PBEsol calculations with VASP locate the biaxial strain in the (111) plane giving WO3 (ReO3 type) a band gap of 0.467 eV (tolerance 0.009 eV). Calculations are available only at 0, +1.2, +2.4 and +3.6 %.

Starting at +1.2 % gives 0.523 eV. Too high, but the trend is not yet known. A second run at +3.6 % yields 0.442 eV. From a straight line through the last two points, the target lies near +2.9 %. The run at +2.4 %, closest to it, yields 0.487 eV. Between the adjacent settings +2.4 % and +3.6 %, the result crosses the target of 0.467 eV without either falling within tolerance. +2.4 % is closest, with 0.487 eV. Linear interpolation gives about +2.9 %.

The table below lists every run in chronological order.

\begin{tabular}{lr}
\hline
strain (\%) & band gap (eV) \\
\hline
1.2 & 0.523 \\
3.6 & 0.442 \\
2.4 & 0.487 \\
\hline
\end{tabular}